Goal: find the strain along [001] under uniaxial stress at which the minimum direct gap of Si2GeSn (P-4m2) reaches 0.31 eV, within 0.01 eV. Calculations with SCAN in GPAW 26.7.0 answer this. These calculations use structures previously relaxed with r2SCAN. Calculations are available at -3, -2, -1 and 0 % and at no other settings.

At 0 % the result is 0.49 eV. Since the first run was at the end of the range and already came out too high, the search can move in one direction only. -2 % gives 0.41 eV. Right direction, but too short a step. Going further, to -3 %, gives 0.31 eV. Target reached within the tolerance after three runs, so no further runs are needed.